The task is to find the biaxial strain in the (001) plane at which HfNb2Pb3O9 (Cmmm) has a density of 9.679 g/cm³, within 0.030 g/cm³. Calculations with PBEsol in VASP 6.6.1 provide the answer. For this task, you pick your runs from -3, -2, -1 and 0 % and from nothing else.

You start at -2 % and obtain 9.599 g/cm³. So far the result is too low. We know that stretching a crystal usually lowers its density. This tells us which side to search, and the next run uses -3 %, which gives 9.729 g/cm³. The target of 9.679 g/cm³ lies between the results for -3 % and -2 %, which are neighbours among the available settings. Neither result falls within the tolerance, so the search ends without a match. The closest is -3 % with 9.729 g/cm³, and linear interpolation puts the target at about -2.6 %.